# CuO (P4_2/mmc): biaxial strain in the (001) plane required for a specified density

The density of CuO (P4_2/mmc) depends on the biaxial strain in the (001) plane, and LDA runs in VASP are used to find where it reaches 6.289 g/cm³, within 0.007 g/cm³. The set of permitted settings is limited to 0, +0.5, +1 and +1.5 %.

The first run, at 0 %, gives 6.387 g/cm³. The result is too high, and because stretching a crystal usually lowers its density, the search moves to +0.5 %. This run gives 6.349 g/cm³. The linear estimate from the last two runs is about +1.29 %. The run at +1.5 %, the closest available setting, gives 6.273 g/cm³. Between +0.5 % and +1.5 % the result crosses the target, so +1 % is tried next and gives 6.310 g/cm³. Between +1 % and +1.5 % the result passes the target of 6.289 g/cm³, but both values stay outside the tolerance and no further setting is available. The best result is 6.273 g/cm³, at +1.5 %. A straight line through the two results reaches the target at about +1.28 %.

For reference, the runs described above appear below in the order of execution.

```json
[
  {"strain (%)": 0, "density (g/cm³)": 6.387},
  {"strain (%)": 0.5, "density (g/cm³)": 6.349},
  {"strain (%)": 1.5, "density (g/cm³)": 6.273},
  {"strain (%)": 1, "density (g/cm³)": 6.310}
]
```